Pressure as a control on the lattice parameter b of Ta3VS10 (Pmm2)

For Ta3VS10 (Pmm2), the goal is a lattice parameter b of 8.8092 Å within 0.0090 Å, and the pressure that gives it is sought through PBE calculations in VASP. The available settings were limited to 0, 1, 2, 3 and 4 GPa.

With the setting at 0 GPa, the first result is 8.8573 Å.

The value so far is too high. Since pressure usually shortens the lattice parameters, the next setting is 2 GPa, which gives 8.7686 Å.

Linear estimation from the last two runs gives about 1.1 GPa. At 1 GPa, the closest setting available, the result is 8.8127 Å.

With this value inside the tolerance, the search stops after three runs.